To find which of 10 films with (11-20) faces that contain phosphorus reaches a minimum direct gap of 1.770 eV within 0.040 eV, the candidates are calculated in turn with PBE in SIESTA 5.4.2. Earlier calculations provide the mean nearest-neighbour distance for every candidate, as shown in the following table.

| candidate | crystal structure | film | mean nearest-neighbour distance (Å) |
|---|---|---|---|
| In2AsP(11-20) | R3m | 4.3 Å | 2.5723 |
| ZnSiP2(11-20) | R3m | 7.6 Å | 2.2552 |
| In3SbP2(11-20) | P3m1 | 4.4 Å | 2.5958 |
| Ga4BiSbP2(11-20) | – | 8 Å, Bi at the surface | 2.4569 |
| Ga2SbP(11-20) | P3m1 | 8.3 Å | 2.4560 |
| InBP2(11-20) | P3m1 | 7.2 Å | 2.1213 |
| Ga2PN(11-20) | R3m | 5.3 Å | 2.0493 |
| Cd2PCl(11-20) | P3m1 | 8.6 Å | 2.5319 |
| Ga4SbAsP2(11-20) | – | 8 Å, As at the surface | 2.4386 |
| AlGaSbP(11-20) | P3m1 | 8.3 Å | 2.4512 |

For films with (11-20) faces that contain phosphorus, earlier results indicate that the minimum direct gap is mostly larger where the mean nearest-neighbour distance is larger. The search uses this to decide which candidate to try. For the first candidate, ZnSiP2(11-20), the calculation gives 0.892 eV. The last result falls short of the target, so In3SbP2(11-20) is calculated next, with a larger mean nearest-neighbour distance of 2.5958 Å. It gives 1.793 eV. That meets the target of 1.770 eV within the tolerance, and the search stops after two runs.